### Selection among crystals that contain lead by band gap

Among 10 crystals that contain lead, one with a band gap of 3.507 eV to within 0.100 eV is sought. Candidates are calculated one after another, using B3LYP in PySCF. The calculations used structures previously relaxed with PBEsol. The table below gives the known mean atomic mass of every candidate.

```
candidate	structure	mean atomic mass (u)
Sn3PbSe4	Pm-3m	109.9
SnPbO3	Amm2	74.8
PbTiO3	Amm2	60.6
Pb4Te2SeS	R3m	149.4
Pb4SeS3	Pm	125.5
SnPbO3	P4mm	74.8
PbTiO3	P4mm	60.6
Ba3PbS4	Pm-3m	93.4
SnPb3Se4	Pm-3m	132.0
PbSb2Te4	I-4m2	137.3
```

Earlier results for crystals that contain lead show that those with a higher mean atomic mass mostly have a smaller band gap. This guides the choice of candidates.

1. The search begins with SnPbO3 (Amm2), which gives 2.801 eV.
2. As the result lies below the target, PbTiO3 (Amm2) is chosen next for its lower mean atomic mass of 60.6 u. It yields 3.510 eV.

With this result the target of 3.507 eV is met within the tolerance, and the search among the crystals ends here.